Search for the biaxial strain in the (0001) plane that brings the in-plane stress of Si3Ge3N8 (R3) to 7.4 GPa, within 0.8 GPa. The values are calculated with PBEsol in Quantum ESPRESSO. Only the following settings are available: -1.5, -0.75, +0.75 and +1.5 %.

The search begins at -0.75 %, with a result of -3.9 GPa. Because more stretching needs more tensile stress and the current value is too low, the next setting to try is +1.5 %. This yields 7.4 GPa. The result is close enough to the target 7.4 GPa. No further run is needed.